**The pressure that gives CaMg2Sb2 (P-3m1) a chosen band gap**

At which pressure does CaMg2Sb2 (P-3m1) have a band gap of 0.62 eV, to within 0.01 eV? We address this with PBEsol calculations in Quantum ESPRESSO. Calculations could be carried out at 0, 2, 4, 6 and 8 GPa and at no other settings.

A first calculation at 6 GPa returns 0.47 eV. The result is below the target. With only one point, the direction is unknown. A run at 2 GPa gives 0.62 eV. The result falls within the tolerance. In total, the search took two runs.